**Screening crystals of space group P-4m2 by minimum optical phonon frequency**

Which of 17 crystals of space group P-4m2 has a minimum optical phonon frequency of 59.7 cm⁻¹, within 6.0 cm⁻¹? The minimum optical phonon frequency is calculated with PET-OMat-S in UPET, one candidate at a time.

Each candidate's bulk modulus is available from earlier work, summarised here:

```json
[
  {"candidate": "Al3CuAs2S2", "bulk modulus (GPa)": 72.0},
  {"candidate": "La2CuRuSb4", "bulk modulus (GPa)": 64.3},
  {"candidate": "TaW7", "bulk modulus (GPa)": 273.3},
  {"candidate": "PtSnS4", "bulk modulus (GPa)": 44.3},
  {"candidate": "TiAl2GaSb4", "bulk modulus (GPa)": 47.4},
  {"candidate": "ScGa5N6", "bulk modulus (GPa)": 158.5},
  {"candidate": "AlFeNi3Pd3", "bulk modulus (GPa)": 152.5},
  {"candidate": "NbSiC2", "bulk modulus (GPa)": 184.3},
  {"candidate": "In2Co3Ni3C2", "bulk modulus (GPa)": 197.3},
  {"candidate": "Li2VTe2", "bulk modulus (GPa)": 24.3},
  {"candidate": "Al3CuAs2Te2", "bulk modulus (GPa)": 58.4},
  {"candidate": "HfTaC2", "bulk modulus (GPa)": 187.3},
  {"candidate": "GaBP2", "bulk modulus (GPa)": 110.5},
  {"candidate": "MnFeNi3Pt3", "bulk modulus (GPa)": 178.5},
  {"candidate": "LiAgPbN2", "bulk modulus (GPa)": 69.6},
  {"candidate": "V2Cu3Ir3", "bulk modulus (GPa)": 217.3},
  {"candidate": "GaAlP2", "bulk modulus (GPa)": 78.0}
]
```

Previous results for crystals of space group P-4m2 point to a simple pattern. Where the bulk modulus is higher, the minimum optical phonon frequency is mostly higher as well, and the search follows that. The first candidate is HfTaC2, with a minimum optical phonon frequency of 121.4 cm⁻¹. Above target. Next is GaBP2, chosen for its lower bulk modulus (110.5 GPa), and it gives 171.4 cm⁻¹. Here the rule of thumb fails: GaBP2 lands further from the target. Bulk modulus is clearly only part of the picture. The search continues. Next, Li2VTe2 was chosen for its lower bulk modulus of 24.3 GPa, since the previous value was too high. It yields 63.8 cm⁻¹. That is a match, which ends the search after three runs.